Which of 14 crystals of space group Imm2 that contain arsenic has a transverse speed of sound of 3.11 km/s, within 0.05 km/s? We calculate the transverse speed of sound of one candidate at a time with MACE-MPA-0 in MACE 0.3.16.

Below, each candidate appears with its known mean atomic mass.

| candidate | mean atomic mass (u) |
|---|---|
| Al5As4P | 47 |
| In2BAsP2 | 63 |
| In3As2P | 88 |
| Ga5As3P2 | 64 |
| Ti2AlAs | 49 |
| Al3As2P | 44 |
| AlGa4As4P | 64 |
| Ga3As2P | 65 |
| In3AsP2 | 80 |
| Al3SbAs2 | 59 |
| AlB4AsP4 | 27 |
| GaIn4AsP4 | 73 |
| GaIn2As2P | 80 |
| Ga2In3SbAs4 | 91 |

Earlier results for crystals of space group Imm2 that contain arsenic show that those with a higher mean atomic mass mostly have a lower transverse speed of sound. This trend guides the choice of candidates. Ga3As2P goes first, with a transverse speed of sound of 2.89 km/s. Too low. We turn to Al3SbAs2, whose mean atomic mass is lower at 59 u, and obtain 2.80 km/s. Here the rule of thumb fails: Al3SbAs2 lands further from the target, and the mean atomic mass proves only a rough guide. The search continues. To raise the value, we try Al5As4P, with a mean atomic mass of 47 u, which is lower. It returns 3.31 km/s. A linear estimate from the last two results points to a mean atomic mass near 52 u. The closest candidate left is Ti2AlAs, at 49 u, which yields 3.13 km/s. With that, the search finds its crystal and ends.